Task: find which of 12 crystals of space group P3m1 has a band gap of 0.467 eV, within 0.080 eV. Band gap is calculated one candidate at a time with G0W0@PBE in ABINIT. Crystal structures were relaxed beforehand with PBE.

Mean atomic mass is already known for each candidate:

```
candidate  mean atomic mass (u)
YGaN2                     46.66
Al2GaP3                   36.10
CaZnCdS3                  52.34
Al2GaSb3                  81.49
Ga3As2P                   65.00
GaInAsP                   72.61
ZnSn2SeS2                 74.32
YGaSb2                   100.54
Al2GaAs3                  58.08
Al2GaN3                   27.62
Al3SbAsP                  51.43
ZnCd2Se3                  87.85
```

The choice is guided by earlier results for crystals of space group P3m1: where the mean atomic mass is higher, the band gap is mostly smaller.

The search starts with Al2GaN3: band gap is 3.962 eV.

YGaSb2 follows, chosen for its higher mean atomic mass of 100.54 u. Result: 0.492 eV.

This is close enough to 0.467 eV. The crystal sought has been found after two runs.